Using ABINIT with PBE, maximum zone-centre phonon frequency without LO shift is calculated candidate by candidate to find which of 13 crystals that contain hydrogen reaches 274.0 cm⁻¹ within 60.0 cm⁻¹.

From earlier calculations, the mean nearest-neighbour distance of every candidate is already known and is given in the following table.

```
candidate         structure  mean nearest-neighbour distance (Å)
SrGaSnH                P3m1                               2.2026
NbH2               fluorite                               1.9749
CsH               CsCl type                               3.3396
KH                rock salt                               2.8493
VH2                fluorite                               1.8226
SrGaGeH                P3m1                               2.1393
KMgH3      cubic perovskite                               2.1789
TiH2               fluorite                               1.9149
LiH               rock salt                               2.0058
CaH2               fluorite                               2.3493
AlH3                   R-3c                               1.7251
SrGaSiH                P3m1                               2.1222
KBH4                  F-43m                               1.4966
```

Within crystals that contain hydrogen, previous results link a larger mean nearest-neighbour distance mostly to a lower maximum zone-centre phonon frequency without LO shift. The next candidate is chosen with this in mind.

Starting with NbH2 yields 1262.6 cm⁻¹. Since the value is too high, KH is tried next, having a larger mean nearest-neighbour distance of 2.8493 Å. It yields 434.4 cm⁻¹. A larger mean nearest-neighbour distance is needed, and CsH (3.3396 Å) is calculated next, returning 287.8 cm⁻¹. This crystal is the one sought, and the search ends after three runs.